**Searching among crystals of space group I4/mcm that contain tin for a given volume per atom**

Among 12 crystals of space group I4/mcm that contain tin, we look for one whose volume per atom is 19.2 Å³, to within 0.4 Å³. Each candidate is calculated in turn with PBE, using VASP.

What we know in advance is the mean atomic mass of each candidate, shown in the table below.

<table>
<tr><th>candidate</th><th>mean atomic mass (u)</th></tr>
<tr><td>NdFeSn4</td><td>112</td></tr>
<tr><td>SrSnO3</td><td>51</td></tr>
<tr><td>Fe5SnB2</td><td>52</td></tr>
<tr><td>TmCo9Sn4</td><td>84</td></tr>
<tr><td>TiV2Sn</td><td>67</td></tr>
<tr><td>Hf4Nb5Fe4Sn</td><td>109</td></tr>
<tr><td>BaFe4Sn2</td><td>85</td></tr>
<tr><td>Nb8VRu4Sn</td><td>94</td></tr>
<tr><td>KAu4Sn2</td><td>152</td></tr>
<tr><td>LiCoSn4</td><td>90</td></tr>
<tr><td>FeSn2</td><td>98</td></tr>
<tr><td>LiFeSn4</td><td>90</td></tr>
</table>

Within crystals of space group I4/mcm that contain tin, earlier results show a higher mean atomic mass mostly paired with a larger volume per atom, and this is what guides the choice here.

1. Starting with LiFeSn4, we find a volume per atom of 20.8 Å³.
2. Too high. Following the rule of thumb, we choose TmCo9Sn4, whose mean atomic mass of 84 u is lower, and find 15.1 Å³.
3. The result lies below the target. We therefore turn to a crystal with a higher mean atomic mass, namely BaFe4Sn2 (85 u), and obtain 19.4 Å³.

The result meets the target of 19.2 Å³ within the tolerance, and this crystal is the one sought.